## Which of the crystals of space group Imm2 has the wanted band gap

There are 11 crystals of space group Imm2 to choose from. The aim is a band gap of 2.0 eV, within 0.1 eV. Candidates are calculated one after the other with HSE06 in VASP. The crystal structures had been relaxed beforehand with PBEsol.

Below, the candidates appear with their known mean atomic mass.

| candidate | mean atomic mass (u) |
|---|---|
| YScInN3 | 48.5 |
| In2Se3 | 93.3 |
| YScAlN3 | 33.8 |
| Zn5TeSe4 | 77.0 |
| Hg3Pb2Te4Se | 160.6 |
| TiSiO4 | 23.3 |
| B3SbP2 | 36.0 |
| YScBN3 | 31.1 |
| YScGaN3 | 40.9 |
| MgZnHg3Te5 | 132.9 |
| Ga3P2N | 47.5 |

Earlier results for crystals of space group Imm2 show a pattern. Those with a higher mean atomic mass mostly have a smaller band gap. This guides the choice of candidates.

The starting candidate is Ga3P2N. The value obtained is 1.2 eV.

Too low. We move to a lower mean atomic mass and select TiSiO4, with 23.3 u. There the value is 5.7 eV.

Drawing a straight line through the last two points, we expect the target at a mean atomic mass of roughly 43.2 u. We take YScGaN3 (40.9 u), the nearest remaining. The result is 2.0 eV.

The result matches the target of 2.0 eV. This crystal is the one sought.